The task is to find the pressure at which GeSn2C (Pm) has a lattice parameter c of 8.809 Å. A result within 0.030 Å counts. We use PBEsol in GPAW. We can only run the calculation at a fixed set of settings. These are 0, 3, 6 and 12 GPa.

We begin with a run at 0 GPa. It returns 8.856 Å. We are too high at the moment. Recall that pressure usually shortens the lattice parameters. This points us to 6 GPa, which gives 8.603 Å. The runs at 0 GPa and 6 GPa sit on either side of the target. A setting between them is next: 3 GPa. It gives 8.726 Å. None of the settings gives a result within the tolerance. The target of 8.809 Å is bracketed by the neighbours 0 GPa and 3 GPa. Of these, 0 GPa comes closest, with 8.856 Å. If we join the two results by a straight line, the target sits at about 1.1 GPa.